## Search among films with (110) faces for a crystal with a given electron affinity

Among 8 films with (110) faces, we look for one with an electron affinity of 4.2 eV within 0.1 eV, calculating candidates one at a time with RPBE in VASP. The structures had been relaxed with PBEsol before these calculations.

The table lists the band gap of each candidate from previous calculations.

```
candidate    crystal structure                     film  band gap (eV)
ZrO2(110)             I4_1/amd                    5.6 Å           4.02
InAs(110)          zinc blende                   10.7 Å           0.76
WSiO4(110)              I4_1md                    8.7 Å           0.40
HfNiSi(110)       half-Heusler                    4.0 Å           0.23
GeS2(110)                I-42d                    9.8 Å           2.07
ZrHfO4(110)             I4_1/a                    5.4 Å           2.90
PbCl2(110)            fluorite                    4.9 Å           3.74
CdTe(110)                    –  14 Å, Te at the surface           1.40
```

Among films with (110) faces, a larger band gap has mostly gone with a smaller electron affinity in earlier results. The choice is guided by this.

The search begins with CdTe(110), with an electron affinity of 3.7 eV.

A smaller band gap should raise the result, so WSiO4(110) (0.40 eV) is calculated next, giving 4.2 eV.

It is thus the crystal sought, identified after two runs.